### Locating a crystal with a specified ionisation energy among films with (001) faces

The question was which of 12 films with (001) faces had an ionisation energy of 3.3 eV, within 0.2 eV. The ionisation energy was calculated for one candidate at a time with r2SCAN in VASP 6.6.1.

Before the search, the mean nearest-neighbour distance of every candidate was available from earlier work, and these values were tabulated as follows.

| candidate | crystal structure | film | mean nearest-neighbour distance (Å) |
|---|---|---|---|
| SiO2(001) | rutile | 9.4 Å | 1.713 |
| MgF2(001) | rutile | 6.0 Å | 1.891 |
| Na3SbS4(001) | I-43m | 14.2 Å | 2.558 |
| BaO(001) | rock salt | 13.7 Å | 2.657 |
| SiGeO4(001) | P2/c | 4.7 Å | 1.633 |
| ZrTiO4(001) | P2_1 | 15.4 Å | 1.977 |
| GaInS3(001) | C2/m | 21.0 Å | 2.342 |
| AlN(001) | rock salt | 6.1 Å | 2.002 |
| TiO2(001) | rutile | 5.9 Å | 1.797 |
| LiInSi2O6(001) | C2/c | 10.1 Å | 1.682 |
| HfO2(001) | P4_2/mnm | 9.6 Å | 1.967 |
| GeO2(001) | P4_12_12 | 12.6 Å | 1.726 |

For films with (001) faces, a larger mean nearest-neighbour distance had mostly coincided with a lower ionisation energy in earlier results, so candidates were selected with this in mind.

1. For the first candidate, GaInS3(001), the calculation gave an ionisation energy of 5.8 eV.
2. The result was too high. A candidate with a larger mean nearest-neighbour distance was therefore chosen, BaO(001) at 2.657 Å, and it gave 3.2 eV.

With this result the crystal being looked for had been found, after two runs.